For GeC (wurtzite), we vary the pressure and calculate the lattice parameter c with WC in SIESTA 5.4.2 until it meets 5.306 Å, within 0.002 Å. For this question, the workflow performs runs at 0, 1.5, 3 and 4.5 GPa and at no intermediate setting.

At 0 GPa, the first calculation yields 5.337 Å. The current result is too high, and pressure usually shortens the lattice parameters. The next run therefore uses 1.5 GPa and yields 5.322 Å.

From a linear estimate on the last two points, the target lies at about 3.1 GPa. The run at the nearest setting, 3 GPa, gives 5.306 Å. That is within the tolerance, which ends the search after three runs.

All runs described above appear in the table below, in the order in which they ran.

| pressure (GPa) | c (Å) |
|---|---|
| 0 | 5.337 |
| 1.5 | 5.322 |
| 3 | 5.306 |